### Sheets that contain germanium: screening by band gap

Which of these 14 sheets that contain germanium reaches a band gap of 1.8 eV within 0.1 eV? Running them in turn with r2SCAN+D3(BJ) in VASP. Below is the mean nearest-neighbour distance for every candidate, taken from earlier calculations.

| candidate | form | mean nearest-neighbour distance (Å) |
|---|---|---|
| Ge3Sb2O9 | single layer | 1.7740 |
| Ge2CO2 | 3 layers | 1.8300 |
| GeAsSe | 2 layers | 2.3910 |
| GeSeS | 2 layers | 2.4648 |
| ZnGeCl6 | single layer | 2.3252 |
| La2GeBr2 | single layer | 3.0771 |
| GeSnSe4 | single layer | 2.5975 |
| GeSn2Te4Se2 | single layer | 2.7585 |
| GeSnBi4Se8 | single layer | 2.8160 |
| GeP | single layer | 2.3339 |
| GeSnSe3S | single layer | 2.5407 |
| GeSnBi4Te8 | single layer | 3.0164 |
| GeSn2Te6 | single layer | 2.8759 |
| GeTeSe | 2 layers | 2.6503 |

For sheets that contain germanium, a larger mean nearest-neighbour distance mostly goes with a smaller band gap. That is from earlier results. We use it to pick the next candidate. GeTeSe first. Result: 0.0 eV. Under target, so smaller mean nearest-neighbour distance next. Candidate ZnGeCl6, mean nearest-neighbour distance 2.3252 Å. Result: 3.1 eV. From the last two results, a straight line points to a mean nearest-neighbour distance of about 2.4615 Å. Ran GeSeS (2.4648 Å): 0.2 eV. Linear estimate: mean nearest-neighbour distance near 2.3878 Å. Nearest remaining candidate is GeAsSe, at 2.3910 Å. Got 2.1 eV. Search stopped. The results so far and the search rule say the wanted crystal should have a mean nearest-neighbour distance between 2.3910 Å and 2.4648 Å. No untried candidate falls in that range. Closest result: GeAsSe, with 2.1 eV.